# Locating a target ionisation energy among films that contain arsenic

Here the task is to find, among 10 films that contain arsenic, a crystal with an ionisation energy of 5.153 eV, within 0.020 eV. The ionisation energy is calculated in the unnamed code with r2SCAN+D3(BJ), candidate by candidate.

Earlier calculations give the band gap of each candidate, as listed below.

```
candidate          crystal structure                    film  band gap (eV)
In6SbAs2P3(10-10)               P31m                  13.0 Å          1.209
AlGaInAs3(010)                  Imm2                   8.3 Å          1.289
In5AsP3N(010)                   Imm2                   6.1 Å          0.273
Al2InAsN2(11-20)                P3m1                   5.2 Å          0.432
AlInBiAs(11-20)                  R3m                  20.1 Å          0.453
GaIn2AsP2(010)                    Cc                   6.2 Å          0.758
Al2GaAsP2(010)                  Imm2                   7.8 Å          1.498
GaInAsP(11-20)                   R3m                  10.4 Å          1.208
Zn2GeSnAs4(100)                  I-4                   8.6 Å          0.293
Si6As2N4O3(010)                    –  8 Å, As at the surface          1.308
```

For films that contain arsenic, previous results indicate that the ionisation energy is mostly higher where the band gap is larger. The search uses this to select candidates.

First, Si6As2N4O3(010) is calculated. Its ionisation energy comes out as 5.201 eV.

The result is too high. The next candidate therefore has a smaller band gap: In6SbAs2P3(10-10), at 1.209 eV, which gives 5.146 eV.

The value matches 5.153 eV within the tolerance, so this is the crystal sought.